This search looks among 11 crystals of space group R3m that contain arsenic for one whose transverse speed of sound equals 2.00 km/s, within 0.05 km/s. Candidates are calculated one after the other with SevenNet-l3i5 in SevenNet. The mean atomic mass of each candidate is already known and is listed below.

| candidate | mean atomic mass (u) |
|---|---|
| Al5SbAs3P | 51.2 |
| Ga2In3Sb3As2 | 99.9 |
| In4AsP2N | 76.3 |
| Al3InSb3As | 79.5 |
| In5SbAs3P | 95.2 |
| GaBSbAs | 69.3 |
| TiCrAsC | 46.7 |
| AlBAs2 | 46.9 |
| GaIn3Sb2As2 | 100.9 |
| Ga5SbAs3P | 72.6 |
| Ga5AsP4 | 54.7 |

Earlier results for crystals of space group R3m that contain arsenic show that those with a higher mean atomic mass mostly have a lower transverse speed of sound. The next candidate is chosen with this in mind.

For the first candidate, Ga2In3Sb3As2, the calculation gives 1.70 km/s. The last result falls short of the target, so In5SbAs3P is calculated next, with a lower mean atomic mass of 95.2 u. It gives 1.98 km/s. This value matches 2.00 km/s within the tolerance, so this crystal is the one that was looked for.